Screening crystals of four elements for a target effective hole mass

The search covers 14 crystals of four elements, with the goal of an effective hole mass of 1.32 mₑ within 0.08 mₑ. One candidate at a time is calculated with LDA, run in VASP. The crystal structures used here had been relaxed beforehand with PBE. Earlier calculations provide the band gap for every candidate. These values are collected in the following table.

```
candidate            band gap (eV)
Mg2SiSnN4 (I-4)              1.999
ZrHfSn2O8 (Cmm2)             2.356
Y2TaNbO8 (Immm)              2.238
MgPbSeS (R3m)                1.623
AlGa2B3P6 (Cm)               0.437
Sr3HfTi2O9 (P4/mmm)          1.626
Sc3AlInN5 (R3m)              0.796
Al2CuAgSe4 (I-4)             0.727
CaHfAl2O6 (R32)              3.690
Li2TaNbS6 (R3)               0.771
Li2MgSi2O6 (R-3)             3.385
Sc2ZrHfO7 (Cmc2_1)           2.887
ZnPbSeS (R3m)                0.999
LiGaAsI (R3m)                0.557
```

In earlier results for crystals of four elements, candidates with a larger band gap have mostly had a larger effective hole mass. This is used here to narrow the choice. Starting with Y2TaNbO8, we obtain 2.32 mₑ. As the result exceeds the target, we turn to a crystal with a smaller band gap, namely Li2TaNbS6 (0.771 eV), which yields 0.71 mₑ. A straight line through the last two results puts the target at a band gap of about 1.327 eV. Of the crystals left, MgPbSeS comes nearest (1.623 eV), and it gives 1.00 mₑ. As the result falls short of the target, we turn to a crystal with a larger band gap, namely Mg2SiSnN4 (1.999 eV), which yields 1.07 mₑ. What the results and the search rule suggest is a crystal with a band gap from 1.999 eV to 2.238 eV. No candidate that has not yet been tried lies in that interval. The search is therefore closed after four runs without a match, and the closest value reached was that of Mg2SiSnN4, at 1.07 mₑ.